Finding the pressure that gives CsRbPtCl6 (F-43m) its target band gap

This part of the work searches over pressure for CsRbPtCl6 (F-43m) until its band gap matches 1.655 eV to within 0.030 eV, using PBEsol calculations in VASP. Runs are only possible at 0, 2, 4 and 8 GPa.

Starting from 0 GPa, we get 1.885 eV. A value that is too high from the very end of the range narrows things down to one side. Our next run therefore used 4 GPa, and it returned 1.502 eV. Drawing a straight line through the last two results puts the target near 2.4 GPa. We ran the closest available setting, 2 GPa, and got 1.655 eV. We are now within the tolerance of the target, so no further runs are needed. In total the search took three runs.